The task is to pick, from 14 crystals of space group P4/mmm that contain oxygen, the one whose mean nearest-neighbour distance is 2.2258 Å within 0.0200 Å. We work through the candidates one by one, using MACE-MPA-0 in MACE.

Each candidate's mean atomic mass is known in advance and appears in the table.

```
candidate   mean atomic mass (u)
La2ScGaO6                     49
Sm2TiAlO6                     47
LiAgO                         44
CsKNb2O6                      45
WMoO6                         47
SrZrSO2                       49
Ba2CdHgO4                     81
BaYCu2O5                      48
Ca2TaSnO6                     48
ErBi2ClO4                     86
Sr2Zr3SnO9                    47
LuYAl2O6                      41
ZrPbSeO2                      82
HfSnPb2O6                     81
```

For crystals of space group P4/mmm that contain oxygen, earlier results suggest that a higher mean atomic mass usually goes with a larger mean nearest-neighbour distance. This helps us decide which candidate to try.

Our first calculation is for Sr2Zr3SnO9, with a result of 2.2669 Å.

We are above the target, so we go to LuYAl2O6, whose mean atomic mass of 41 u is lower. This gives 1.9901 Å.

We are below the target, so we go to CsKNb2O6, whose mean atomic mass of 45 u is higher. This gives 2.2267 Å.

This crystal matches the target closely enough, and the search is complete.